Adjustment of biaxial strain in its plane toward a set ionisation energy for GaTe (single layer)

At which biaxial strain in its plane does the ionisation energy of GaTe (single layer) come to 5.602 eV, within 0.006 eV? This was answered with HSE06@PBE calculations in GPAW 26.7.0. The calculations used structures relaxed beforehand with PBEsol. Runs were possible only at 0, +1.5, +3 and +6 %.

The first run, at +6 %, gave 5.547 eV.

The search opened at an extreme setting. The value there was under the target, so the next run moved inward to +3 %, which yielded 5.548 eV.

The value approached the target without reaching it, so +1.5 % was tried next. It returned 5.602 eV.

The tolerance was met at this point, and the search for 5.602 eV was complete.